The question is which of 12 crystals of two elements has a mean nearest-neighbour distance of 2.890 Å, to within 0.040 Å. Candidates are calculated one after the other with r2SCAN in VASP.

The table below lists the candidates together with their mean atomic mass, which is already known.

\begin{tabular}{lrr}
\hline
candidate & structure & mean atomic mass (u) \\
\hline
ZrSe2 & I4\_1/amd & 83.1 \\
HfRe2 & P6\_3/mmc & 183.6 \\
ErH2 & fluorite & 56.4 \\
PdPt & CsCl type & 150.8 \\
LaAs & rock salt & 106.9 \\
NbP2 & C2/m & 51.6 \\
TiO & WC type & 31.9 \\
NiP2 & Pa-3 & 40.2 \\
Sc3Zn & Cu3Au type & 50.1 \\
AuBi & NiAs type & 203.0 \\
ZnNi & P4/mmm & 62.0 \\
CdPt3 & Cu3Au type & 174.4 \\
\hline
\end{tabular}

The choice among candidates rests on a trend seen earlier for crystals of two elements. There, a larger mean nearest-neighbour distance mostly accompanies a higher mean atomic mass.

For the first candidate, PdPt, the mean nearest-neighbour distance is 2.705 Å.

The target lies above this value. The next crystal should have a higher mean atomic mass, and HfRe2, at 183.6 u, is chosen. Its result is 2.727 Å.

Too low a value calls for a higher mean atomic mass. The candidate AuBi, with 203.0 u, is calculated next and gives 2.901 Å.

This is the crystal that was looked for. No further candidate needs to be examined.